Using VASP 6.6.1 with HSEsol, the workflow calculates the band gap of 12 crystals that contain calcium one by one until it finds a value of 9.2 eV, within 0.2 eV. Structural relaxation was carried out earlier with PBE, and the relaxed structures served as input for these calculations.

Already known for every candidate, the mean atomic mass is given in the following table.

```
candidate	structure	mean atomic mass (u)
Ca3CO	Pm-3m	29.6
CaZnGeSe3	P-6	69.2
CaV2O6	C2/m	26.4
CaHgGeSe3	P-6	91.7
CaSc2HfO6	P4/mmm	40.4
CaF2	fluorite	26.0
CaMgS2	R-3m	32.1
Ca3Ti2SnO9	Cm	31.9
Ca3SiO	Pm-3m	32.9
Ca3SnO	Pm-3m	51.0
CaMgGeSe3	P-6	62.3
BaCaTi2O6	Pmm2	36.9
```

Among crystals that contain calcium, earlier results show that those with a higher mean atomic mass mostly have a smaller band gap. This guides the choice of the next candidate. The first candidate is Ca3SnO, whose band gap comes out as 0.4 eV. The result falls short of the target, so the search moves to CaF2, whose mean atomic mass of 26.0 u is lower. It gives 9.1 eV. This crystal is therefore the one the search was looking for, and the search ends after two runs.